The following runs, performed with MACE-MPA-0 in MACE 0.3.16, seek the share of Si replaced by Ge that brings the volume per atom of SiO2 (rutile) to 9.73 Å³, with a tolerance of 0.08 Å³. Calculations are available only at the following settings: 0, 25, 50, 75 and 100 %.

Starting at 75 %, the value obtained is 9.28 Å³. As the result falls short of the target and the direction of change is not yet known, a further run follows at 50 %, giving 8.88 Å³. The change went the wrong way. The setting is therefore moved to the other side, to 100 %, where the result is 9.73 Å³. The result is within the tolerance, so no further run is needed. In total, three runs were made.

The following table records every run discussed here, in the sequence of execution.

| share replaced (%) | volume per atom (Å³) |
|---|---|
| 75 | 9.28 |
| 50 | 8.88 |
| 100 | 9.73 |